The pressure at which the minimum direct gap of GaSb (wurtzite) reaches 0.489 eV, within 0.006 eV, is sought. It is determined by calculations with r2SCAN in VASP 6.6.1. Structural relaxation was carried out in advance with PBEsol. No settings other than 0, 1, 2, 3 and 4 GPa are available for runs.

The search is begun at 0 GPa, where 0.420 eV is found. The first run was made at an extreme of the available settings, and the value obtained was too low. Only the settings on one side therefore remain, and 2 GPa is taken next. It gives 0.485 eV. Agreement with the target within the tolerance is reached, and the search is closed, two runs having been made.